**The lattice parameter a of Mg2TiSiO6 (R3) as a function of pressure**

The question considered here is the pressure at which Mg2TiSiO6 (R3) attains a lattice parameter a of 4.969 Å, with a tolerance of 0.003 Å. Calculations with PBE, carried out in CP2K, are used to answer it. Calculations are available only at 0, 3, 6 and 9 GPa.

A first calculation at 9 GPa yields 4.928 Å. Because pressure usually shortens the lattice parameters, a value that is too low points to 6 GPa as the next setting. This run gives 4.947 Å.

On a linear estimate from the last two points, the target would be met at about 2.5 GPa. A run at 3 GPa, the nearest setting available, gives 4.969 Å. The result meets the target of 4.969 Å within the tolerance, so the search stops after three runs.